The mean nearest-neighbour distance of Ga4SbAsP2 (Cm) is to reach 2.4293 Å, within 0.0020 Å, by a suitable choice of biaxial strain in the (001) plane. Calculations with PET-OMAD-S in UPET find it. We may compute the crystal at -2.4, -1.2, 0, +1.2 and +2.4 % and at no other setting.

At +1.2 %, the first run gives 2.4189 Å.

The value is too low. We know that stretching a crystal usually moves its atoms apart, so +2.4 % is the setting to try, and it yields 2.4297 Å.

This is within the tolerance, and the search stops here, after two runs.

Exactly 2.4293 Å would lie at about +2.36 %, by interpolation between the runs.